### Matching a wanted mean nearest-neighbour distance within crystals of space group R3 that contain sulfur

Using PET-MAD-S 1.6+D3(BJ) in UPET 0.3.1, we calculate the mean nearest-neighbour distance of 9 crystals of space group R3 that contain sulfur one after the other until one of them comes within 0.01 Å of 2.57 Å. Each candidate's mean atomic mass is already available and is shown in the table.

```
candidate  mean atomic mass (u)
Cd3SeS2                      80
Sn3Se5S                      87
Sn3Se4S2                     82
ZnCd5S6                      68
Hg3SeS2                     124
Mg3SeS2                      36
Zn3SeS2                      57
Ca2ZrHfS6                    54
Al2GaInS6                    43
```

Earlier results suggest a useful rule for crystals of space group R3 that contain sulfur: those with a higher mean atomic mass mostly have a larger mean nearest-neighbour distance. The search followed this rule.

1. For Zn3SeS2, the first candidate, the calculated mean nearest-neighbour distance is 2.34 Å.
2. The last result falls short, so we go to Hg3SeS2, where the mean atomic mass is higher (124 u). The calculation gives 2.57 Å.

This is within the tolerance of the target value, so this crystal is the one we wanted and no further candidates need to be checked.